### Searching crystals that contain oxygen for a target minimum direct gap

The aim is to find, among 10 crystals that contain oxygen, one with a minimum direct gap of 3.013 eV to within 0.080 eV. I compute the minimum direct gap for one candidate at a time using PBE in CP2K. I start from the mean nearest-neighbour distance values of the candidates, known from earlier calculations and collected in the following table.

| candidate | mean nearest-neighbour distance (Å) |
|---|---|
| LiYSO (P3m1) | 2.201 |
| SrLi2Nb2O7 (I4/mmm) | 2.054 |
| LuYSc2O6 (P4/mmm) | 2.165 |
| KLiTaNbO6 (R3) | 2.004 |
| HfTiO4 (F-43m) | 1.836 |
| BaTiO3 (P4mm) | 2.093 |
| La2WO6 (I-42m) | 2.077 |
| ScAlMgO4 (R3m) | 1.949 |
| HfSnO4 (F-43m) | 1.927 |
| Ca2ZrTiO6 (P4mm) | 2.010 |

For crystals that contain oxygen, earlier results indicate that the minimum direct gap is mostly smaller where the mean nearest-neighbour distance is larger. This guides my choice. HfSnO4 is calculated first and gives 3.768 eV. Too high. A crystal with a larger mean nearest-neighbour distance comes next, namely Ca2ZrTiO6 at 2.010 Å, which gives 2.974 eV. This crystal is the one sought, as its value is close enough to 3.013 eV to meet the tolerance.